At what biaxial strain in the (001) plane does CaCl2 (fluorite) have a mean nearest-neighbour distance of 2.910 Å, within 0.003 Å? Calculations with AM05 in VASP answer this. Of all possible settings, only 0, +1, +2 and +3 % are covered by calculations.

The search begins at 0 %, with a result of 2.892 Å.

So far the result is too low, and stretching a crystal usually moves its atoms apart. The search therefore moves to +1 %, which gives 2.909 Å.

With that, the result lies within the tolerance, and the search stops after two runs.